At what biaxial strain in the (001) plane does the in-plane stress of Li2PdH4 (I4/mmm) reach 2.4 GPa, within 0.3 GPa? Calculations with PBEsol in GPAW answer this. Runs are available only at -3, -1.5, +1.5 and +3 %.

The first run, at +1.5 %, gives 1.3 GPa.

The last result was too low. The choice of the next setting follows from the fact that more stretching needs more tensile stress. That setting is +3 %. It yields 2.5 GPa.

The result meets the target within the tolerance. No further runs are needed.